## Screening crystals that contain germanium for a target shear modulus

Which of 13 crystals that contain germanium has a shear modulus of 12.91 GPa, within 3.00 GPa? We calculate the shear modulus for one candidate at a time with SevenNet-0 in SevenNet.

Earlier calculations give the mean nearest-neighbour distance of every candidate. The values are listed below.

| candidate | structure | mean nearest-neighbour distance (Å) |
|---|---|---|
| CaMgGe | half-Heusler | 2.943 |
| Ni8Si7Ge | Pm | 2.299 |
| Ni4Pt2Si5Ge | Pm | 2.374 |
| Si3GeC2 | C2 | 1.978 |
| MgGeO3 | R-3 | 1.919 |
| Be2SiGeAs2P2 | P1 | 2.229 |
| Si5Ge3SnC3 | Cm | 2.052 |
| InGe | zinc blende | 2.699 |
| ZrHfGe2O8 | P2 | 1.918 |
| BaGe2PbO6 | P4/mmm | 2.120 |
| MgGeAsP | I2_12_12_1 | 2.443 |
| Sr2Ge | P6_3/mmc | 3.333 |
| GeTeO4 | Cmmm | 1.995 |

In earlier results for crystals that contain germanium, the mean nearest-neighbour distance and the shear modulus mostly move in opposite directions. A larger mean nearest-neighbour distance points to a lower shear modulus. This guides the search. First we calculate MgGeAsP. The shear modulus is 18.68 GPa. Too high. We pick a candidate with a larger mean nearest-neighbour distance, InGe (2.699 Å). The result is 12.31 GPa. The search is complete. This is the crystal it was looking for.